For Na2La2Si3O10 (I4/mmm), the effective electron mass should reach 1.13 mₑ, within 0.01 mₑ. The biaxial strain in the (001) plane needed is found with r2SCAN in the unnamed plane-wave code. The choice is limited to -2.4, -1.6, -0.8 and 0 %, since runs are possible only there.

A first run at 0 % yields 1.24 mₑ.

At the first setting, which lies at one end of those available, the value is too high. It follows that the next candidate is -1.6 %. This run gives 1.13 mₑ.

The result is within the tolerance, and no further run is needed.